In this part we want to find the biaxial strain in the (0001) plane at which the strain normal to the plane of HfWN2 (P-6m2) reaches −1.2 %, within 0.2 %. To answer this we ran calculations with PBE in GPAW 26.7.0. The calculations could be done at -2.4, -1.2, +1.2 and +2.4 % only.

The run at +2.4 % comes out at −2.2 %.

Since a crystal that is stretched in a plane usually gets thinner across it and our value was too low, it made sense to try −1.2 % next. That run gave 1.0 %.

Drawing a straight line through the last two results puts the target near +1.3 %, so we ran the closest available setting, +1.2 %, and got −1.1 %.

That lies within the tolerance of the target, so no more runs are needed.